Matching a wanted elastic constant C12 among crystals of space group F-43m

Can one of 12 crystals of space group F-43m reach an elastic constant C12 of 81.60 GPa? A match within 5.00 GPa counts. We test candidates one after another with PBEsol, run in SIESTA. Earlier calculations give the volume per atom of each candidate. The table lists them.

\begin{tabular}{lr}
\hline
candidate & volume per atom (Å³) \\
\hline
Zn4WO7 & 12.99 \\
LiInPtSn & 17.96 \\
Li2AgGe & 14.91 \\
KNaGeF6 & 15.22 \\
Zn4TeO7 & 13.42 \\
KMg2Ga & 25.65 \\
CaSO4 & 25.31 \\
Li2AlAg & 15.19 \\
Li2AlRu & 13.26 \\
ZnSO4 & 19.86 \\
TiInFeCo & 13.41 \\
ZnIn4CdO8 & 13.55 \\
\hline
\end{tabular}

Among crystals of space group F-43m, a larger volume per atom mostly goes with a lower elastic constant C12, according to earlier results. The search uses this to pick the next candidate.

The first candidate is Zn4WO7. Its elastic constant C12 comes out at 148.59 GPa. That is too high. So the next crystal should have a larger volume per atom. We pick ZnSO4, with 19.86 Å³. It gives 78.16 GPa. The result is within the tolerance of the target value. This crystal is the answer.